Finding the share of Ta replaced by Zr that gives TaC (rock salt) the wanted lattice parameter c

The goal is a lattice parameter c of 4.5126 Å for TaC (rock salt), within 0.0100 Å. We change the share of Ta replaced by Zr and calculate the lattice parameter c with PBEsol, using GPAW. The available settings are 0, 33.3, 66.7 and 100 %. No other values can be used.

At 100 %, the first run gives 4.6632 Å. The first setting was at the edge of the range. Its result is too high. The remaining settings all lie on one side of it. Next comes 66.7 %, which gives 4.5801 Å. We draw a straight line through the last two results. It meets the target at about 40 %. We run at 33.3 %, the closest setting we have, and get 4.5130 Å. This is within the tolerance, so the search ends.

The next table shows every run described above, in order.

| share replaced (%) | c (Å) |
|---|---|
| 100 | 4.6632 |
| 66.7 | 4.5801 |
| 33.3 | 4.5130 |